The minimum optical phonon frequency of ZrO2 (P4_2/nmc) depends on the strain along [001] under uniaxial stress. Runs with PBEsol in Quantum ESPRESSO 7.5 are used to find where it comes to 102 cm⁻¹, within 2 cm⁻¹. Runs can only be done at -3, -1.5, 0, +1.5 and +3 %. Nothing in between is available.

A first run at 0 % gives a value of 115 cm⁻¹. Too high so far, and one run alone gives no direction. At +1.5 %, the second run yields 101 cm⁻¹. The target of 102 cm⁻¹ is met within the tolerance, and the search finishes after two runs. Between the runs, interpolation gives about +1.39 % as the point of exactly 102 cm⁻¹.